**Locating a prescribed elastic constant C13 among crystals that contain zinc**

A search was undertaken among 8 crystals that contain zinc for an elastic constant C13 of 63 GPa, within 1 GPa. Candidates are treated individually, with Stillinger-Weber in LAMMPS 22 Jul 2025. Earlier calculations give the following values of the volume per atom for the candidates.

| candidate | structure | volume per atom (Å³) |
|---|---|---|
| Zn3Hg3Te4Se2 | P3m1 | 28.7 |
| Zn5HgTe5Se | P3m1 | 28.2 |
| Zn5HgS6 | P3m1 | 20.6 |
| Zn3CdTe2Se2 | P-4m2 | 26.7 |
| Zn3Cd2HgS6 | P3m1 | 22.2 |
| Zn2Cd3Se2S3 | R3m | 24.0 |
| ZnCdHgTe3 | P3m1 | 31.9 |
| Zn3Hg3Se5S | P3m1 | 24.8 |

Among crystals that contain zinc, earlier results indicate that a larger volume per atom mostly goes with a lower elastic constant C13. The selection of candidates is guided accordingly. The search started from Zn3Hg3Se5S, for which the calculated elastic constant C13 is 43 GPa. The result lies below the target. Accordingly, Zn5HgS6 was selected, whose volume per atom of 20.6 Å³ is smaller. Its calculation yielded 63 GPa. The result matches the target of 63 GPa, so this is the crystal that was looked for.